One of 9 crystals that contain mercury is wanted whose elastic constant C13 is 47.66 GPa within 0.60 GPa. The elastic constant C13 comes from PBEsol runs in GPAW, one crystal per run. The candidates and their mean nearest-neighbour distances, as obtained in earlier calculations:

| candidate | mean nearest-neighbour distance (Å) |
|---|---|
| Zn2CdHgS4 (P3m1) | 2.375 |
| ZnHgS2 (P-4m2) | 2.388 |
| Mg2HgSe2S (I-4m2) | 2.532 |
| GaCuHg2Se4 (I-4) | 2.464 |
| Mg3HgSe2S2 (P3m1) | 2.510 |
| ZnHg2Te3 (I-4m2) | 2.728 |
| MgHgSn2As4 (I-4) | 2.618 |
| KHgSb (P6_3/mmc) | 3.101 |
| Cd2HgTeS2 (P3m1) | 2.575 |

Earlier results for crystals that contain mercury show that those with a larger mean nearest-neighbour distance mostly have a lower elastic constant C13. This guides the choice of candidates.

Starting with KHgSb, the elastic constant C13 comes out at 7.83 GPa.

The result is below the target. We move to a smaller mean nearest-neighbour distance and take Mg3HgSe2S2 (2.510 Å), which gives 37.91 GPa.

Since that is too low, Zn2CdHgS4, with a smaller mean nearest-neighbour distance of 2.375 Å, is next. Result: 47.54 GPa.

This is the crystal that was looked for. Total: three runs.